The question is which of 12 crystals that contain sulfur has a formation energy of -0.20 eV/atom, within 0.03 eV/atom. We calculate the formation energy with rVV10 in the unnamed code, one candidate at a time.

The table below lists the volume per atom of each candidate, taken from earlier calculations.

```json
[
  {"candidate": "Ge4SeS3", "structure": "R3m", "volume per atom (Å³)": 22.70},
  {"candidate": "GeSn2Sb6Te9S3", "structure": "Cm", "volume per atom (Å³)": 31.66},
  {"candidate": "NbVS4", "structure": "P-6m2", "volume per atom (Å³)": 19.10},
  {"candidate": "Ti3WTe2Se5S", "structure": "P3m1", "volume per atom (Å³)": 23.24},
  {"candidate": "ScGeSb3S7", "structure": "P3m1", "volume per atom (Å³)": 23.75},
  {"candidate": "SnTeS", "structure": "P3m1", "volume per atom (Å³)": 28.00},
  {"candidate": "VMo3S8", "structure": "Pm", "volume per atom (Å³)": 18.44},
  {"candidate": "Pb2SeS", "structure": "Pmn2_1", "volume per atom (Å³)": 28.94},
  {"candidate": "H2C10SO2F4", "structure": "P-1", "volume per atom (Å³)": 11.54},
  {"candidate": "Mo2SeS3", "structure": "Pm", "volume per atom (Å³)": 19.20},
  {"candidate": "TaWSe3S", "structure": "P3m1", "volume per atom (Å³)": 21.28},
  {"candidate": "Ge4TeSe2S", "structure": "Pm", "volume per atom (Å³)": 25.77}
]
```

A useful guide comes from earlier results for crystals that contain sulfur: where the volume per atom is larger, the formation energy is mostly higher as well.

Our first calculation was for VMo3S8. Its formation energy is -0.83 eV/atom.

Since the value is too low, we picked GeSn2Sb6Te9S3, which has a larger volume per atom of 31.66 Å³. The result is -0.21 eV/atom.

The result lies close enough to -0.20 eV/atom, which makes this crystal the one we wanted. The search ended after two runs.